Goal: find the pressure at which the shear modulus of CaF2 (fluorite) reaches 45.0 GPa, within 0.6 GPa. Calculations with PBE in VASP. The available settings are 0, 4, 8 and 16 GPa, and no others can be run.

The starting run, at 16 GPa, yields 50.1 GPa.

Run one sat at the edge of the available settings and came out too high. With one side left to search, 4 GPa is next. Result: 42.3 GPa.

A straight line through the last two runs reaches the target near 8.2 GPa. Nearest available setting 8 GPa gives 45.4 GPa.

That meets the target of 45.0 GPa within tolerance. Search closed after three runs.